Selecting among crystals that contain silver by formation energy

Among 12 crystals that contain silver, the task is to find one with a formation energy of 0.658 eV/atom, within 0.040 eV/atom. The formation energy is calculated with PBE in VASP 6.6.1, one candidate at a time.

The table below lists the mean atomic mass of each candidate, which is already known.

```
candidate,mean atomic mass (u)
Ca4Ag2PbBi (R-3m),99.03
Al4CoNi2Ag (Pmmm),49.01
CrAgAu4 (Cmc2_1),157.96
GaAg2Pt (F-43m),120.14
Li2AgF3 (P-3m1),29.79
GaAgO2 (P3m1),52.40
Li2Ag (R3m),40.58
Mg2InAgSe4 (Cm),73.40
Li2AgAuPd2O4 (Pmm2),59.56
In2CuAg4Pd (Pmm2),103.89
Cu3Ag2BrCl4 (R3m),62.81
AgW (Pmma),145.86
```

Since earlier results for crystals that contain silver mostly pair a higher mean atomic mass with a higher formation energy, the mean atomic mass of each candidate serves as a guide to its formation energy.

A first calculation for Li2AgAuPd2O4 gives a formation energy of −0.682 eV/atom.

The result is below the target. We therefore move to a crystal with a higher mean atomic mass, namely AgW (145.86 u), which gives 0.673 eV/atom.

This crystal meets the requirement, and the search ends here.